A search among crystals with the zinc-blende structure for a given density

The question here is which of 8 crystals with the zinc-blende structure has a density of 1.439 g/cm³, within 0.100 g/cm³. The density is calculated one candidate at a time with r2SCANh in VASP 6.6.1. Known values of the mean atomic mass for the candidates are collected in this table.

```
candidate  mean atomic mass (u)
ZnSe                         72
CdTe                        120
RbBr                         83
TlB                         108
KCl                          37
KBr                          60
CdSe                         96
CaSe                         60
```

Earlier results for crystals with the zinc-blende structure show that those with a higher mean atomic mass mostly have a higher density. This guides the choice of the next candidate.

Starting with RbBr, we obtain a density of 2.370 g/cm³.

This is too high, so a crystal with a lower mean atomic mass is next: ZnSe, whose mean atomic mass is 72 u. It gives 5.274 g/cm³.

Contrary to the rule of thumb, ZnSe lies further from the target than before. So the mean atomic mass does not decide alone, and we go on. Since the value is too high, the next candidate is KBr, with a lower mean atomic mass of 60 u. Its result is 1.969 g/cm³.

That is above the target, so we choose KCl, whose mean atomic mass of 37 u is lower. It gives 1.435 g/cm³.

This crystal is the one sought, and the search ends with four runs in total.